The aim was to find the biaxial strain in the (001) plane at which the mean nearest-neighbour distance of InP (zinc blende) reached 2.581 Å, within 0.001 Å. This was determined by calculations with PBE+D3 in SIESTA. The runs were restricted to the following settings: -0.5, 0, +0.5 and +1 %.

A first calculation at 0 % yielded 2.573 Å. The value so far was too low. Since stretching a crystal usually moves its atoms apart, the next run used +1 %, which gave 2.580 Å. The target of 2.581 Å was thereby met within the tolerance, and the search ended after two runs.